SnO (P4/nmm): adjusting strain along [110] under uniaxial stress to reach a given maximum zone-centre phonon frequency without LO shift

At what strain along [110] under uniaxial stress does the maximum zone-centre phonon frequency without LO shift of SnO (P4/nmm) reach 497.3 cm⁻¹, within 3.0 cm⁻¹? We answer this with r2SCAN+D3(BJ) calculations in the unnamed code. The settings open to us are limited to -3, -2, -1 and 0 %.

The first run, at 0 %, gives 479.4 cm⁻¹. Starting from an extreme setting gave a value below the target. That leaves only the settings on one side, and -2 % comes next, at 514.7 cm⁻¹.

From the last two runs, a linear estimate gives roughly -1.0 %. The run at -1 %, the closest available, yields 496.9 cm⁻¹. With 496.9 cm⁻¹ at -1 %, the target of 497.3 cm⁻¹ is met after three runs.